**Selection among crystals of space group R3 by band gap**

Which of 11 crystals of space group R3 has a band gap of 1.384 eV, within 0.100 eV? The band gap is calculated with r2SCAN in VASP, one candidate at a time. Values of volume per atom, known from earlier calculations, are as follows for each candidate.

```
candidate       volume per atom (Å³)
Cd2Ge2N3Cl3                    16.74
In6Ni2CuAg3Au3                 19.24
LuScO3                         12.69
Ga2InN3                        12.77
SiGe                           19.41
CsKPbH6O6                      12.04
Nb2PbO6                        13.91
Ru4SiPb3                       17.70
SrHfFe2O6                      11.76
AlIn3O6                        11.57
LaSc2TiO6                      12.56
```

For crystals of space group R3, earlier results suggest that a larger volume per atom usually comes with a smaller band gap, so the choice follows that trend.

We start with Nb2PbO6, which gives 2.997 eV. The result is above the target. The next candidate should have a larger volume per atom, and Cd2Ge2N3Cl3 (volume per atom 16.74 Å³) gives 1.430 eV. Since this value is within the tolerance of the target, the crystal is the one sought, found after two runs.